Among 12 crystals of three elements, we look for one that reaches a minimum direct gap of 1.385 eV, within 0.100 eV, calculating each candidate with LDA in CP2K 2026.2. A relaxation with PBE precedes these calculations and supplies the structures. The following table shows the mean atomic mass, known in advance for every candidate.

\begin{tabular}{lrr}
\hline
candidate & structure & mean atomic mass (u) \\
\hline
NaNO3 & R-3c & 17.00 \\
TiSiO4 & P2 & 23.32 \\
Mn2PCl & P-6m2 & 44.08 \\
Ga3In5O12 & P1 & 48.76 \\
Sc4InN5 & I4/m & 36.47 \\
In5S5Cl & P2\_1/m & 69.99 \\
SnSiO4 & C2 & 35.13 \\
PbAs2S4 & Pnma & 69.33 \\
GaInO3 & C2/m & 46.51 \\
Al5GaN6 & R32 & 24.06 \\
SnSiO4 & I4\_1/amd & 35.13 \\
Al5GaN6 & Cm & 24.06 \\
\hline
\end{tabular}

Among crystals of three elements, a higher mean atomic mass mostly goes with a smaller minimum direct gap, as earlier results show. The search uses this to choose its candidates.

We begin with TiSiO4 and obtain 3.729 eV.

Too high, so we pick a crystal with a higher mean atomic mass, namely PbAs2S4 at 69.33 u. It yields 0.841 eV.

Since the value is too low, we choose Ga3In5O12, with a lower mean atomic mass of 48.76 u. The calculation gives 1.050 eV.

This is too low, so the next candidate has a lower mean atomic mass: Mn2PCl, with 44.08 u. It gives 0.618 eV.

Here the rule of thumb fails: Mn2PCl moves away from the target, which shows that the mean atomic mass is only part of the picture. A lower mean atomic mass should raise the value, so we try SnSiO4 (C2) (35.13 u) and find 2.719 eV.

From a straight line through the last two results, the target corresponds to a mean atomic mass of about 40.81 u. Of the crystals left, Sc4InN5 (36.47 u) fits best and returns 1.432 eV.

With this result, the search has found the crystal it needs.